# Searching crystals of space group Fm-3m for a target formation energy

Search among 12 crystals of space group Fm-3m for one with a formation energy of −1.7982 eV/atom, with a tolerance of 0.0700 eV/atom. The formation energy of each candidate is calculated in turn, with SevenNet-l3i5 in SevenNet.

Already available for every candidate is the mean atomic mass, listed here.

```
candidate,mean atomic mass (u)
Tl3RuF6,83
CsLiTa2O6,60
Rb2AgSbBr6,88
Rb2TeCl6,57
SrCaTi2O6,32
Ba2HfPbO6,76
Tl3IrF6,92
BaBiO3,79
CaSn2PbO6,58
BaSrTi2O6,42
Ba2TiRuO6,52
Cs2CaHgF6,62
```

Earlier results for crystals of space group Fm-3m show that those with a higher mean atomic mass mostly have a higher formation energy. This guides the choice among the candidates.

First candidate: Ba2HfPbO6, with a formation energy of −2.5440 eV/atom. Below target, so the next pick is Tl3IrF6, whose mean atomic mass, 92 u, is higher. Result: −1.6603 eV/atom. A linear estimate from the last two results places the target near a mean atomic mass of 90 u. The closest remaining candidate is Rb2AgSbBr6 (88 u), which gives −1.1342 eV/atom. So the rule of thumb fails for Rb2AgSbBr6, whose result moved away from the target. Other factors besides mean atomic mass are at work, and the search continues. With the value too high, BaBiO3 comes next for its lower mean atomic mass of 79 u, and it gives −1.8055 eV/atom. That matches the target within tolerance, and the search ends with this crystal.